# Screening crystals with the rock-salt structure for a target effective hole mass

Among 13 crystals with the rock-salt structure, we seek one with an effective hole mass of 1.05 mₑ ± 0.05 mₑ, computing candidates in turn with PBE using FLEUR MaX-R8.1. Structures were relaxed beforehand with r2SCAN. Each candidate's minimum direct gap, taken from earlier calculations, is listed in the table.

```
candidate,minimum direct gap (eV)
LiI,4.30
LiBr,5.05
PbS,0.44
NaBr,4.22
PbTe,0.80
NaCl,5.21
RbBr,4.29
KBr,4.43
TlCl,2.41
SrO,3.41
KCl,5.19
MgO,4.85
SrSe,2.80
```

Guided by earlier results, in which crystals with the rock-salt structure with a larger minimum direct gap mostly show a larger effective hole mass, the search proceeds accordingly. First, SrSe is calculated: 0.43 mₑ. The value is too low. LiBr, with a larger minimum direct gap (5.05 eV), gives 1.07 mₑ. With this result, the crystal matching 1.05 mₑ is found.